Calculations with PBE+D3(BJ) in GPAW 26.7.0 were performed for one candidate at a time, in order to identify among 10 sheets that contain molybdenum one whose density of states near the Fermi level is 0.313 states/eV per atom, within 0.008 states/eV per atom. The candidates are listed below together with their mean nearest-neighbour distance, as determined in earlier calculations.

\begin{tabular}{lrr}
\hline
candidate & form & mean nearest-neighbour distance (Å) \\
\hline
Mo4Te7S & single layer & 2.67 \\
WMoTe4 & 3 layers & 2.73 \\
MoSnS4 & single layer & 2.45 \\
Mo3SnSe8 & single layer & 2.58 \\
WMo3Te7Se & 2 layers & 2.70 \\
W3MoTe7S & single layer & 2.68 \\
Nb2WMoS8 & single layer & 2.42 \\
VMo3Te7Se & single layer & 2.68 \\
MoTeSe & 3 layers & 2.59 \\
ZrMoS4 & single layer & 2.45 \\
\hline
\end{tabular}

The selection was guided by earlier results for sheets that contain molybdenum, in which a larger mean nearest-neighbour distance is mostly accompanied by a lower density of states near the Fermi level.

First, WMo3Te7Se was calculated, yielding a density of states near the Fermi level of 0.300 states/eV per atom. Too low a result led to the choice of a crystal with a smaller mean nearest-neighbour distance, namely W3MoTe7S (2.68 Å), which yielded 0.264 states/eV per atom. The result for W3MoTe7S moved away from the target, contrary to the rule of thumb, so the mean nearest-neighbour distance does not alone determine the outcome. The search was continued. A crystal with a smaller mean nearest-neighbour distance was needed after this low value, and Mo3SnSe8, at 2.58 Å, was calculated, giving 0.324 states/eV per atom. By a linear estimate from the two latest results, the target corresponds to a mean nearest-neighbour distance of about 2.60 Å. The closest remaining candidate, MoTeSe at 2.59 Å, yielded 0.315 states/eV per atom. This crystal is thus the one that was looked for, and no further candidates were calculated.